### Which biaxial strain in the (10-10) plane gives BaZrN2 (R-3m) the strain normal to the plane we want

Take BaZrN2 (R-3m). Which biaxial strain in the (10-10) plane gives it a strain normal to the plane of -0.86 %, to within 0.09 %? We'll find out by running r2SCAN in VASP 6.6.1. The choices are -1.6, -0.8, +0.8 and +1.6 %. Those are the only settings we can run.

Let's begin at -0.8 %. We get 0.44 %. Our value is too high. Because a crystal that is stretched in a plane usually gets thinner across it, the next step is +0.8 %. It gives -0.43 %.

Put a straight line through those two points. The target sits at roughly +1.59 %. We run +1.6 %, the nearest setting, and get -0.83 %. This one is within the tolerance. So we are finished. It took three runs.